The task is to identify which of 13 crystals that contain indium has a maximum zone-centre phonon frequency without LO shift within 20.0 cm⁻¹ of 340.8 cm⁻¹, calculating the maximum zone-centre phonon frequency without LO shift with PBE in VASP 6.6.1 for one candidate at a time.

Values of mean nearest-neighbour distance from earlier calculations are available for all candidates and are shown in the following table.

```
candidate,structure,mean nearest-neighbour distance (Å)
YScInN3,P-3m1,2.34
In2AsN,Pmn2_1,2.31
In3Pt2,P-3m1,2.76
Ga2In3Sb2As3,R3m,2.63
ScIn3N4,Pm-3m,2.33
Ga3InSb4,Pm,2.71
AlInP2,P-4m2,2.44
In5As3P2,R3m,2.62
ZnIn2,I4/mcm,2.94
ScIn3N4,P-43m,2.14
GaIn2P3,C222_1,2.46
In4SbAsP2,Pm,2.63
Al2Ga3InP3N3,P31m,2.10
```

Earlier results show a trend for crystals that contain indium. Those whose mean nearest-neighbour distance is larger mostly have a lower maximum zone-centre phonon frequency without LO shift, and this guides the selection.

1. Candidate 1, Ga2In3Sb2As3, yields 237.6 cm⁻¹.
2. Since the value is below the target, the next candidate has a smaller mean nearest-neighbour distance: GaIn2P3 at 2.46 Å, giving 338.2 cm⁻¹.

With this result the crystal in question is found, after two runs.